**Searching crystals of space group Amm2 that contain tin for a target density**

Our goal is a density of 15.73 g/cm³, within 0.20 g/cm³, among 14 crystals of space group Amm2 that contain tin. We run SevenNet-0 in SevenNet 0.13.0 on one candidate at a time.

For every candidate, the mean atomic mass is known beforehand and listed here.

\begin{tabular}{lr}
\hline
candidate & mean atomic mass (u) \\
\hline
Al4SiSnO10 & 25.9 \\
Ca2HfSnO6 & 47.3 \\
La2IrSn4 & 135.0 \\
Sc3Cd2AgSn3 & 91.5 \\
Ba3ZrTiSnO9 & 54.3 \\
Sn2Pb4TeSeS4 & 116.8 \\
Zn3Pt10Sn3 & 156.4 \\
Si14GeSn & 36.5 \\
MgGeSnO5 & 37.0 \\
Ag2HgSnTe4 & 130.7 \\
Sr5CaGeSnO2 & 70.2 \\
FeCu2Sn & 75.4 \\
ScCuSn2O6 & 44.2 \\
Si2GeSnO8 & 31.3 \\
\hline
\end{tabular}

For crystals of space group Amm2 that contain tin, earlier results suggest that the mean atomic mass and the density rise together: a higher mean atomic mass mostly means a higher density. The choice of candidate follows this rule. For Ba3ZrTiSnO9, the first crystal we try, the result is 6.25 g/cm³. We are below the target. The next crystal, Zn3Pt10Sn3, has a higher mean atomic mass (156.4 u) and gives 15.72 g/cm³. This is the crystal we were looking for, so the search stops here.